Task: find which of 11 crystals of space group P3m1 has a longitudinal speed of sound of 3.88 km/s, within 0.20 km/s. The longitudinal speed of sound is calculated for one candidate at a time with MACE-MPA-0 in MACE 0.3.16.

Starting point: mean nearest-neighbour distance per candidate, from earlier calculations.

| candidate | mean nearest-neighbour distance (Å) |
|---|---|
| Cd6TeSe3S2 | 2.656 |
| Zn6TeSe3S2 | 2.441 |
| TiNb2SiC4 | 2.003 |
| ZrHfCN | 2.305 |
| Ge11C | 2.353 |
| ZrNb2VN4 | 2.184 |
| MgZn7S8 | 2.364 |
| Hg6TeSe3S2 | 2.680 |
| Al3P2N | 2.147 |
| CdCu7O8 | 1.975 |
| Mg3HgSe2S2 | 2.540 |

For crystals of space group P3m1, earlier results link a larger mean nearest-neighbour distance to a mostly lower longitudinal speed of sound. The next candidate is chosen on that basis. The first candidate is Al3P2N. Its longitudinal speed of sound comes out as 7.76 km/s. Too high. Moving to a larger mean nearest-neighbour distance, Hg6TeSe3S2 (2.680 Å) is calculated and yields 2.81 km/s. By a linear estimate the target corresponds to a mean nearest-neighbour distance of about 2.565 Å. The nearest remaining candidate, Mg3HgSe2S2 (2.540 Å), gives 4.29 km/s. Fitting a straight line to the last two results gives a mean nearest-neighbour distance near 2.579 Å. Cd6TeSe3S2, with 2.656 Å, is closest among those left and returns 3.37 km/s. Result of four runs: the target of 3.88 km/s was not reached. According to the data collected and the rule used to choose candidates, the wanted crystal should have its mean nearest-neighbour distance between 2.540 Å and 2.656 Å. No untried candidate lies in that interval. The nearest value was 4.29 km/s, for Mg3HgSe2S2.